To see at which pressure H2SeO3 (P1) attains a band gap of 4.55 eV, within 0.02 eV, we run a sequence of calculations with r2SCAN+D3(BJ) in VASP. It is worth stating the constraint explicitly: the only settings available for runs are 0, 2, 4 and 6 GPa.

Starting at 0 GPa, we find 4.83 eV. With the first run at one end of the range and its value too high, there is only one direction left to search. 2 GPa comes next and yields 4.66 eV. From a linear estimate based on the last two runs, the target should lie near 3.3 GPa. The run at 4 GPa, as close as the settings allow, gives 4.54 eV. With this the target of 4.55 eV is reached within the tolerance, and the search ends after three runs.

The table below lists every run described above, in the order in which they were made.

```
pressure (GPa),band gap (eV)
0,4.83
2,4.66
4,4.54
```